Calculations with PET-OMat-S in UPET were used to find the biaxial strain in the (0001) plane giving Zn3CdHgS5 (R3m) a mean nearest-neighbour distance of 2.4201 Å, within 0.0008 Å. Only the settings -1.6, -0.8, 0, +0.8 and +1.6 % were available for the runs.

The run at −1.6 % came first and gave 2.4038 Å. The next setting, 0 %, was chosen on the side indicated by the fact that stretching a crystal usually moves its atoms apart, as the value so far was too low. It gave 2.4124 Å. A linear estimate from the last two runs put the target at about +1.43 %. The run was made at +1.6 %, the nearest available, and gave 2.4197 Å. This was within the tolerance, and the search ended after three runs.

A record of all runs, in the order in which they were performed, is given below.

| strain (%) | mean nearest-neighbour distance (Å) |
|---|---|
| −1.6 | 2.4038 |
| 0 | 2.4124 |
| 1.6 | 2.4197 |